## Searching among single layers for a prescribed maximum atomic spin moment

We search 9 single layers for one with a maximum atomic spin moment of 2.47 μB to within 0.08 μB, computing each candidate in turn with PBE in CP2K 2026.2. All structures had been relaxed with PBEsol prior to these calculations. The table lists the density of states near the Fermi level for every candidate, taken from previous calculations.

```
candidate,DOS within 0.2 eV of the Fermi level (states/eV per atom)
Fe2BiCl,0.507
NiPd5Br2,2.253
Fe2SbCl,0.403
HfVSe4,0.392
Sr2CoI2O2,0.318
IrRuCl6,0.848
Fe2AsCl,0.407
Fe2PCl,0.640
Sr2FeI2O2,0.252
```

Earlier results for single layers show that a higher density of states near the Fermi level mostly goes with a smaller maximum atomic spin moment, which guides the choice of candidates.

We start with NiPd5Br2, which gives 0.00 μB. Since the value lies below the target, we choose IrRuCl6, a crystal with a lower density of states near the Fermi level (0.848 states/eV per atom). It returns 0.69 μB. The result falls short of the target. We turn to Sr2FeI2O2, whose density of states near the Fermi level is lower at 0.252 states/eV per atom, and obtain 3.38 μB. The last two results, joined by a straight line, point to a density of states near the Fermi level of roughly 0.454 states/eV per atom. Fe2AsCl, with 0.407 states/eV per atom, is nearest among those left and returns 2.40 μB. After four runs, Fe2AsCl satisfies the target with a value of 2.40 μB.